The question is this. Which of 9 crystals that contain barium has a mean nearest-neighbour distance of 2.240 Å, within 0.040 Å? The mean nearest-neighbour distance is calculated for one candidate at a time, with r2SCAN in VASP. The mean atomic mass requires no new calculation. The table shows it for every candidate.

```
candidate    structure  mean atomic mass (u)
BaCaTiO4          I4mm                  41.3
Ba3SnS4          Pm-3m                  82.4
Ba2HfO4         I4/mmm                  73.9
BaLiTeF         P4/nmm                  72.7
Ba2Pd4BiAs3       I4mm                 113.4
Ba2ZrPbO6         I4/m                  66.9
BaHg         CsCl type                 169.0
BaTaSe2          P-6m2                 119.1
BaSrPb4           P2/m                 175.6
```

Earlier results suggest a rule that holds for crystals that contain barium. Where the mean atomic mass is higher, the mean nearest-neighbour distance is mostly larger as well. We follow this rule in choosing candidates.

The first candidate is Ba3SnS4. Its mean nearest-neighbour distance comes out as 3.162 Å. This is too high. The next candidate should have a lower mean atomic mass. We take BaCaTiO4, with a mean atomic mass of 41.3 u. It gives 2.129 Å. The value is too low. A higher mean atomic mass is called for, so Ba2ZrPbO6 comes next (66.9 u). The result is 2.246 Å. The result matches the target of 2.240 Å. This crystal is the one sought.